**Selection from films with (11-20) faces by electron affinity**

Among 14 films with (11-20) faces, a crystal with an electron affinity of 3.7 eV within 0.1 eV is sought. The candidates are calculated one after another with PBE in VASP.

As a starting point, the band gap of each candidate, as determined in earlier calculations, is shown below.

| candidate | crystal structure | film | band gap (eV) |
|---|---|---|---|
| InBSbP(11-20) | P3m1 | 7.9 Å | 0.79 |
| AlGaSbP(11-20) | R3m | 6.2 Å | 0.19 |
| CdHgS2(11-20) | R3m | 4.2 Å | 1.62 |
| Al5Sb2P3(11-20) | R3m | 4.1 Å | 1.90 |
| PtTeS(11-20) | P3m1 | 3.8 Å | 0.64 |
| CsRbH2(11-20) | R-3m | 11.0 Å | 2.03 |
| LiTaO3(11-20) | R3c | 5.2 Å | 3.83 |
| Ge5Sn(11-20) | P3m1 | 6.3 Å, H-capped | 0.94 |
| Al2SbP(11-20) | R3m | 16.6 Å | 0.50 |
| ZnHgTeS(11-20) | P3m1 | 6.5 Å | 1.39 |
| AlGaBiAs(11-20) | R3m | 8.6 Å | 0.61 |
| AlInSbP(11-20) | P3m1 | 6.4 Å | 0.34 |
| In4SbAsP2(11-20) | – | 9 Å, As at the surface | 0.83 |
| Al5Ga5As6P4(11-20) | – | 10 Å, P at the surface | 0.86 |

For films with (11-20) faces, it is known from earlier results that the electron affinity is mostly smaller where the band gap is larger. This relation served as a guide in the search. For In4SbAsP2(11-20), the first crystal calculated, the electron affinity comes out as 4.2 eV. To lower the result, a crystal with a larger band gap is selected: ZnHgTeS(11-20) (1.39 eV). Its calculation yields 4.2 eV. This result is too high, so a crystal with a larger band gap is taken next: CsRbH2(11-20), with a band gap of 2.03 eV. It gives 1.0 eV. A straight-line estimate through the latest two results gives a band gap of about 1.49 eV. Of the candidates not yet calculated, CdHgS2(11-20) lies nearest, at 1.62 eV, and yields 4.2 eV. From a straight line through the last two points, the target is expected near a band gap of 1.68 eV. Among those remaining, Al5Sb2P3(11-20) (1.90 eV) is nearest, and its calculation gives 3.7 eV. This crystal is therefore the one that was sought, and the search was concluded after five runs.